The question addressed here is which biaxial strain in the (010) plane gives SrNb2C2 (P2/m) a mean nearest-neighbour distance of 2.205 Å, to within 0.003 Å. Runs are carried out with r2SCAN in VASP. Runs may be carried out at -2, -1, 0, +1 and +2 %, and at no other settings.

A first calculation at +2 % returns 2.246 Å. The value so far is too high. Since stretching a crystal usually moves its atoms apart, the next setting lies on the side this indicates, and +1 % gives 2.231 Å. The last two points, joined by a straight line, meet the target at around -0.7 %. Taking the nearest available setting, -1 %, the result is 2.204 Å. The result is within tolerance, which concludes the search.